## NaSc2AgTe4 (P4/mmm): adjusting the share of Te replaced by Se to set the maximum zone-centre vibration frequency

The question is at which share of Te replaced by Se the maximum zone-centre vibration frequency of NaSc2AgTe4 (P4/mmm) reaches 269 cm⁻¹, within 2 cm⁻¹. I answered it with PET-MAD-S 1.6 calculations in UPET 0.3.1. Runs are restricted to the following settings: 25, 50, 75 and 100 %.

The first run is at 100 % and gives 289 cm⁻¹. The first result, taken at the outermost setting, exceeded the target. The search can only move one way from there, so 50 % followed, giving 264 cm⁻¹. The results at 50 % and 100 % fall on either side of the target, so 75 % was chosen between them. It gives 276 cm⁻¹. The search ends without a match. The results for 50 % and 75 %, which are adjacent settings, bracket 269 cm⁻¹, yet both miss the tolerance. Best is 50 % with 264 cm⁻¹, and interpolating linearly gives about 60 %.